## Which pressure gives LaTaTe (P4/nmm) the volume per atom we want?

We want to know at which pressure the volume per atom of LaTaTe (P4/nmm) comes to 27.964 Å³, allowing 0.200 Å³ either way. PBE calculations in VASP will tell us. The settings you can choose from are 0, 2, 4 and 8 GPa, and nothing in between can be run.

The first run, at 0 GPa, gives 29.621 Å³. At this point the result is too high, and pressure lowers the volume per atom. The search therefore continues with 4 GPa, which yields 27.631 Å³. The target lies between the results at 0 GPa and 4 GPa, so the next run is at 2 GPa, between the two. It gives 28.505 Å³. Between 2 GPa and 4 GPa there is no other setting to try, and the target of 27.964 Å³ falls between their results. Neither result is within the tolerance. We report 4 GPa as the closest, with 27.631 Å³, and note that a straight line between the two results crosses 27.964 Å³ at about 3.2 GPa.